**Setting the band gap of BaHf2PbO6 (P4/mmm) by pressure**

We looked for the pressure that brings the band gap of BaHf2PbO6 (P4/mmm) to 3.44 eV (tolerance 0.01 eV), calculating with PBEsol in SIESTA 5.4.2. We can carry out calculations at 0, 2.5, 5 and 7.5 GPa, and at no other settings.

We started at 0 GPa, which gives 3.33 eV. The opening run used the end setting and fell short. Only one side of the range is left to try, so the next run uses 2.5 GPa, giving 3.39 eV. Linearly, the target should lie near 4.6 GPa. The closest setting available is 5 GPa, and it gives 3.44 eV. That is within the tolerance of the target, so the search stops here.